Task: find the pressure at which the maximum lasting d-shell moment of CaNiO2 (P4/mmm) reaches 1.408 μB, within 0.030 μB. Calculations use PBEsol+DMFT in w2dynamics. The crystal structures were relaxed beforehand with r2SCAN. DMFT describes the paramagnet at 600 K. Runs are possible at 0, 4, 8 and 12 GPa only.

The first run is at 0 GPa. It gives 1.754 μB.

Run one was made at an extreme setting and came out too high. That leaves settings on one side only. 8 GPa is next, with a result of 1.402 μB. This is within the tolerance. The search ends after two runs.